# Finding the biaxial strain in the (0001) plane that gives GaAlN2 (P3m1) the right minimum direct gap

To settle which biaxial strain in the (0001) plane yields a minimum direct gap of 2.41 eV for GaAlN2 (P3m1), within 0.02 eV, a series of PBEsol calculations was run in VASP. Runs are available at 0, +1, +2 and +3 % and at no other settings.

At 0 %, the opening run comes out at 2.84 eV. The search began at the edge of the range, where the result turned out too high. That narrowed the options to settings on one side only, and the following run, with +2 %, gives 2.60 eV. Fitting a straight line to the last two points puts the target near +3.6 %. At +3 %, the nearest setting available, the result is 2.42 eV. That falls inside the tolerance, which brings the search to a close.